Finding the biaxial strain in the (001) plane that gives HfO2 (P4_2/nmc) a chosen density

Which biaxial strain in the (001) plane gives HfO2 (P4_2/nmc) a density of 10.780 g/cm³, to within 0.030 g/cm³? MACE-MPA-0 runs in MACE settle this. Only the settings -3.6, -2.4, -1.2 and 0 % are available for runs.

First run: 0 %, giving 10.354 g/cm³. So far the value is too low, and stretching a crystal usually lowers its density. Hence the next run uses -1.2 %. Result: 10.561 g/cm³. By a straight line through the last two points, the target lies at about -2.5 %. -2.4 % is nearest and gives 10.763 g/cm³. That is within the tolerance. The search stops here, after three runs.

Summary of all runs, in chronological order:

| strain (%) | density (g/cm³) |
|---|---|
| 0 | 10.354 |
| -1.2 | 10.561 |
| -2.4 | 10.763 |